### The strain along [001] under uniaxial stress that gives SiGe (zinc blende) a chosen band gap

This entry records a search for the strain along [001] under uniaxial stress at which SiGe (zinc blende) attains a band gap of 0.249 eV to within 0.010 eV, using PBEsol in CP2K. Calculations for this entry are available only at 0, +1.2, +2.4 and +3.6 %.

Starting at +1.2 %, the calculation gives 0.390 eV. The value lies above the target. With only one point it is unclear in which direction to move, so the next run is at +2.4 %. It gives 0.320 eV. A linear estimate from the last two results puts the target near +3.6 %, so the next run is at +3.6 %, the closest setting available, and gives 0.252 eV. With this the result falls inside the tolerance, so no further runs are needed.